The aim was to find the biaxial strain in the (001) plane at which the mean nearest-neighbour distance of RuO2 (rutile) reached 1.968 Å, within 0.002 Å. Calculations with PBEsol in VASP 6.6.1 were used. Runs were possible only at 0, +1, +2 and +3 %.

The search started at 0 %, which gave 1.933 Å. It is known that stretching a crystal usually moves its atoms apart. Because the current value was too low, +2 % was chosen next. It gave 1.958 Å. A straight line through the last two runs reached the target at about +2.8 %. The nearest available setting, +3 %, gave 1.968 Å. As this lay within the tolerance, the search stopped here, having used three runs.